This section determines the thickness of a film with (11-20) faces at which ZnAlPS (R3m) attains a band gap of 2.602 eV, within 0.020 eV, using HSE06 calculations carried out in the unnamed plane-wave code. Calculations are available at 5.7, 9.6, 13.4 and 17.2 Å and at no other settings.

The search opens with a run at 9.6 Å, which gives 2.564 eV.

With only one value, and that one below the target, the direction of the next step is not yet known. A run at 17.2 Å is therefore added, giving 2.683 eV.

Bracketed by the runs at 9.6 Å and 17.2 Å, the target is to be sought between these settings. A run at 13.4 Å gives 2.608 eV.

The target of 2.602 eV is thereby met within the tolerance, after three runs in all.